### Tuning the lattice parameter a of Y2CdSe4 (P3m1) by pressure

Calculations with SevenNet-0 in SevenNet serve to establish the pressure at which Y2CdSe4 (P3m1) attains a lattice parameter a of 4.8335 Å, within 0.0030 Å. The available runs are restricted to the settings 0, 0.5, 1 and 1.5 GPa.

Starting at 0 GPa, the calculation returns 4.8506 Å. As the current value is too high and pressure usually shortens the lattice parameters, the search moves to 1 GPa. The result there is 4.8134 Å. Drawing a straight line through the two most recent results gives about 0.46 GPa for the target. The run at 0.5 GPa, the nearest available setting, gives 4.8319 Å. With this result the target of 4.8335 Å is met within the tolerance, and the search ends.